The aim of this part of the work was to locate the strain along the line at right angles to a shortest lattice vector under uniaxial stress for which the ionisation energy of MoSe2 (single layer) equals 5.34 eV within a tolerance of 0.01 eV. The calculations were carried out with PBEsol in VASP 6.6.1. Since runs are possible only at -2.4, -1.2, 0, +1.2 and +2.4 %, the answer is restricted to these values.

We began at 0 %, where the calculation yields 5.36 eV.

With the value above the target and only one run available, we probed the dependence with a calculation at +2.4 %, which gives 5.40 eV.

From a linear estimate through the previous two runs, the target should lie at about -1.2 %. The closest setting that can be used is -1.2 %, and it gives 5.33 eV.

This is close enough to the target of 5.34 eV to fall within the tolerance, which ended the search.